## Using the thickness of a film with (001) faces to bring the minimum direct gap of NaBr (rock salt) to a wanted value

Suppose we need NaBr (rock salt) with a minimum direct gap of 5.113 eV, within 0.006 eV. Which thickness of a film with (001) faces achieves this? Calculations with r2SCAN in VASP will tell. These values were computed on structures relaxed beforehand with PBEsol. Calculations are available only at the following settings: 5.9, 8.9, 11.8 and 14.8 Å.

To start, we try 5.9 Å, which gives 5.221 eV.

Here the first result is too high, and it came from an extreme setting. That leaves settings on one side only. Taking 11.8 Å next, we obtain 5.116 eV. That value lies close enough to the target of 5.113 eV, and the search stops after two runs.